## NbSiAs (P4/nmm): lattice parameter a as a function of pressure

For NbSiAs (P4/nmm), the pressure was sought at which the lattice parameter a equalled 3.447 Å to within 0.002 Å. The lattice parameter a was calculated with PBEsol using VASP 6.6.1. The calculations were restricted to 0, 2, 4 and 6 GPa, and no other settings were available.

The search began at 0 GPa, where the result was 3.475 Å. The current value was too high, and because pressure usually shortens the lattice parameters, the search turned to the side this implied. At 4 GPa the result was 3.448 Å. This value satisfied the tolerance set for the target, and the search finished after two runs in total.